The question is this. At which pressure does the density of AuBiCl4 (Cmmm) reach 5.922 g/cm³, within 0.060 g/cm³? We answer it with calculations using PBE+D3(BJ) in Quantum ESPRESSO. The available settings are limited to 0, 1.5, 3 and 6 GPa. Other settings cannot be computed.

A first calculation at 0 GPa gives 5.290 g/cm³. Here the result is too low. Since pressure raises the density, we can tell where to look rather than guess. The next run uses 1.5 GPa, and it yields 5.560 g/cm³. A straight line through the last two runs reaches the target at about 3.5 GPa. The nearest available setting is 3 GPa, which gives 5.749 g/cm³. The last step went the right way but not far enough. The next run goes further, to 6 GPa, and gives 6.041 g/cm³. The search ends without a match. The results for 3 GPa and 6 GPa bracket 5.922 g/cm³, yet neither falls within the tolerance. We keep 6 GPa as the closest, at 6.041 g/cm³. A linear estimate places the target near 4.8 GPa.